## The biaxial strain in the (001) plane that gives TaWN2 (Pmm2) a chosen strain normal to the plane

Runs with PBE in the unnamed plane-wave code determine the biaxial strain in the (001) plane at which TaWN2 (Pmm2) has a strain normal to the plane of −0.65 %, within 0.08 %. Only the settings -1.5, -0.75, +0.75 and +1.5 % are available for this search.

A first run at −0.75 % returns 0.45 %. The current value is too high. It is known that a crystal that is stretched in a plane usually gets thinner across it. This points the search to +0.75 %, and the run there gives −0.41 %. A straight line through the two latest results meets the target near +1.17 %. The closest available setting is +1.5 %, which gives −0.83 %. No available setting meets the target of −0.65 %. It lies between the results for the neighbouring settings +0.75 % and +1.5 %, neither of which comes close enough. The nearer one, +1.5 %, gives −0.83 %, and linear interpolation places the target near +1.18 %.